Adjustment of the net spin moment per atom of Fe2Ni (I4/mmm) through the thickness of a film with (001) faces

The aim is to identify the thickness of a film with (001) faces for which the net spin moment per atom of Fe2Ni (I4/mmm) equals 2.12 μB to within 0.01 μB. This is addressed by calculations with VASP 6.6.1 at the PBE level. The settings accessible to the calculations are restricted to 5.5, 11.1, 16.6 and 22.2 Å.

The search is started at 11.1 Å, which yields 2.01 μB. This value is too low. Since a single run does not show in which direction the setting must be changed, a second calculation is performed at 22.2 Å, which gives 1.95 μB. The direction of the last step proved wrong. A calculation at 5.5 Å, on the other side, gives 2.12 μB. The result therefore agrees with the target of 2.12 μB within the tolerance, so no further runs were made. In total, three runs were required.